Which of 12 crystals that contain tellurium has an effective hole mass of 0.18 mₑ, within 0.02 mₑ? We calculate the effective hole mass for one candidate at a time, using MS2 in VASP. The structures used here come from an earlier relaxation with PBEsol.

For each candidate, the band gap is already known from earlier calculations. The table shows these values.

```json
[
  {"candidate": "LiGaTeS (R3m)", "band gap (eV)": 1.7},
  {"candidate": "Na2Ag2TeSe (P4/nmm)", "band gap (eV)": 0.4},
  {"candidate": "Ge6Te5S (P1)", "band gap (eV)": 0.4},
  {"candidate": "NaAgTe (P4/nmm)", "band gap (eV)": 0.7},
  {"candidate": "K2YTe2F (Cmmm)", "band gap (eV)": 1.2},
  {"candidate": "Mg4TeSeS2 (R3m)", "band gap (eV)": 1.9},
  {"candidate": "Ba2LaAg5Te6 (C2/m)", "band gap (eV)": 0.9},
  {"candidate": "Li2YTe2F (Cmmm)", "band gap (eV)": 0.7},
  {"candidate": "Na2Ag2TeSe (P4mm)", "band gap (eV)": 0.4},
  {"candidate": "Rb2YTe2F (Cmmm)", "band gap (eV)": 1.1},
  {"candidate": "MgAg2SiTe4 (I-4)", "band gap (eV)": 1.2},
  {"candidate": "GePb4Te4Se (R3m)", "band gap (eV)": 0.5}
]
```

For crystals that contain tellurium, earlier results show that the band gap and the effective hole mass mostly rise together. So a larger band gap points to a larger effective hole mass. I chose candidates with this in mind.

The search begins with NaAgTe. Its effective hole mass is 0.24 mₑ.

That value is too high. We move to a smaller band gap and take GePb4Te4Se, whose band gap is 0.5 eV. The result is 0.17 mₑ.

It meets the target within the tolerance. The search needed two runs to find this crystal.